The density of Nb8C3N5 (Amm2) depends on the strain along [010] under uniaxial stress. Target: 8.079 g/cm³, tolerance 0.006 g/cm³. Each run is a PBEsol calculation in VASP. We can run at 0, +0.75, +1.5 and +2.25 % and at no other setting.

At +2.25 %, the first calculation gives 8.000 g/cm³. The value so far is too low. Since stretching a crystal usually lowers its density, the next setting is +0.75 %. It gives 8.080 g/cm³. This is within the tolerance. The search ends after two runs. Between the runs, the interpolated setting for 8.079 g/cm³ is about +0.769 %.